### Ionisation energy of ZrBrN (single layer) as a function of biaxial strain in its plane, and where it meets the target

We want to know at which biaxial strain in its plane the ionisation energy of ZrBrN (single layer) comes to 6.341 eV, give or take 0.010 eV. The calculations were done with PBEsol in VASP. Keep in mind that we can run it at -2, -1, 0, +1 and +2 %, and at no other setting.

I started at 0 %, which gave 6.249 eV. That is too low, and from one run alone it isn't clear which way to go, so the second run was at +1 %. It gave 6.297 eV. Drawing a straight line through the last two results puts the target at roughly +1.9 %. The closest setting I could use was +2 %, and it gave 6.344 eV. This result is close enough to 6.341 eV, so no further runs are needed. The search took three runs in total.